### TaNb2N3 (C2/m): pressure required for a given mean nearest-neighbour distance

The pressure at which the mean nearest-neighbour distance of TaNb2N3 (C2/m) equals 2.1390 Å, to within 0.0010 Å, is found by calculations in VASP with r2SCAN. Admissible settings: 0, 5, 10 and 15 GPa. No intermediate values can be computed.

At 0 GPa, the first run yields 2.1552 Å. The current result is too high. It is known that pressure usually brings the atoms closer together. The search therefore moves to 5 GPa, which yields 2.1467 Å. A line through the last two points meets the target at about 9.5 GPa. The run at 10 GPa, the nearest setting, yields 2.1386 Å. This meets the target 2.1390 Å within the tolerance. The search ends, having taken three runs.